### Required share of Pb replaced by Ag for a given lattice parameter a of Pb (bcc)

The question is at which share of Pb replaced by Ag the lattice parameter a of Pb (bcc) reaches 3.3166 Å, within 0.0300 Å. I answer it with PBEsol calculations in VASP 6.6.1. For this check, calculations are possible at 0, 25, 50, 75 and 100 % only, and I cannot add intermediate settings.

A first calculation at 75 % yields 3.3785 Å. That is too high, and one run does not tell me which direction to go, so I tried 50 % next. It gives 3.5767 Å. The change went the wrong way, so the next setting is 100 %, on the opposite side. It yields 3.2228 Å. I have to report that none of the settings fits. 75 % and 100 % are neighbours and bracket 3.3166 Å, but both are outside tolerance. Of the two, 75 % is closer at 3.3785 Å. A linear estimate between them gives about 85 %.